## Biaxial strain in the (010) plane as a means of setting the band gap of Al2GaP3 (Cc)

The question addressed here is what biaxial strain in the (010) plane gives Al2GaP3 (Cc) a band gap of 1.485 eV, within 0.020 eV. It is answered by a sequence of PBE calculations in VASP 6.6.1. Calculations are available only at the following settings: 0, +1.2, +2.4 and +3.6 %.

Starting at 0 %, the value obtained is 1.657 eV. At the extreme setting used first, the value was too high. This leaves only the settings on one side to be tried. The run at +1.2 % gives 1.593 eV.

Linear estimation from the two latest results suggests a setting of about +3.2 %. The nearest one available, +3.6 %, returns 1.428 eV. The straight line defined by the last two runs meets the target at approximately +2.8 %. The next run is therefore made at +2.4 %, the nearest available setting, giving 1.526 eV. No available setting meets the tolerance. The target of 1.485 eV lies between the results for the neighbouring settings +2.4 % and +3.6 %, but neither is close enough. The closer of the two is +2.4 %, with 1.526 eV. Linear interpolation between the two results reaches the target at about +2.9 %.